Goal: find one of 11 crystals that contain tin with an effective electron mass of 0.117 mₑ, within 0.010 mₑ. Candidates are calculated one by one with MS2 in VASP.

For each candidate, the band gap is known from earlier calculations. The table shows these values.

<table>
<tr><th>candidate</th><th>band gap (eV)</th></tr>
<tr><td>SnO2 (P6_222)</td><td>2.343</td></tr>
<tr><td>GeSnO4 (Cmmm)</td><td>1.299</td></tr>
<tr><td>SiSn3O8 (P3m1)</td><td>2.213</td></tr>
<tr><td>HfSnO4 (I4_1/a)</td><td>3.457</td></tr>
<tr><td>BaCaSn2O6 (P4/mmm)</td><td>1.691</td></tr>
<tr><td>Tl2SnCl6 (Fm-3m)</td><td>3.035</td></tr>
<tr><td>CsSnBrCl2 (P4/mmm)</td><td>0.565</td></tr>
<tr><td>Cs2SnSe3 (C2/m)</td><td>2.317</td></tr>
<tr><td>CsSnCl3 (cubic perovskite)</td><td>0.839</td></tr>
<tr><td>Si3Sn3N8 (Pm)</td><td>1.602</td></tr>
<tr><td>SnSiO4 (P6_3mc)</td><td>3.340</td></tr>
</table>

Among crystals that contain tin, a larger band gap mostly goes with a larger effective electron mass. Earlier results show this, and the search uses it.

We start with Tl2SnCl6. It gives 0.494 mₑ.

Above the target, so we move to a smaller band gap. CsSnBrCl2 has 0.565 eV and gives 0.116 mₑ.

This crystal meets the target of 0.117 mₑ. The search ends here.